Finding the share of O replaced by P that gives RuWO4 (Cmmm) a chosen lattice parameter a

For RuWO4 (Cmmm), a lattice parameter a of 7.3396 Å is targeted, with a tolerance of 0.0700 Å. The share of O replaced by P is varied, and each setting is calculated with PBE in SIESTA. The calculations are available only at the following settings: 0, 6.25, 12.5 and 25 %.

At 6.25 %, the result is 6.9993 Å. The value falls short of the target. A second setting, 25 %, is tried to see how the result responds. It gives 8.1403 Å. Following a straight line through the two latest results, the target should lie near 11.8 %. The run is made at 12.5 % and yields 7.3352 Å. The result meets the target of 7.3396 Å within the tolerance. No further run is needed, and the search ends after three runs.